At which biaxial strain in the (001) plane does the volume per atom of HfVO4 (P-42_1m) reach 11.070 Å³? We allow a tolerance of 0.030 Å³ and find the answer with PBEsol calculations in GPAW. We cannot choose any setting we like here. The only ones we can run are -2, -1, 0, +1 and +2 %.

To start, we run the calculation at +1 %. It gives 11.284 Å³. At this point the result is too high. Here a basic fact helps us: stretching a crystal usually gives it more volume. Following it, we choose −1 % for the next run and obtain 10.989 Å³. A straight line through the last two runs reaches the target at about −0.5 %. The nearest setting available is 0 %, and it gives 11.133 Å³. Between −1 % and 0 % there is no further setting to try, and the target of 11.070 Å³ falls between their results. Since neither lies within the tolerance, no setting matches. Of the two, 0 % comes closest, giving 11.133 Å³. Joining the two results by a straight line, we would reach the target at about −0.4 %.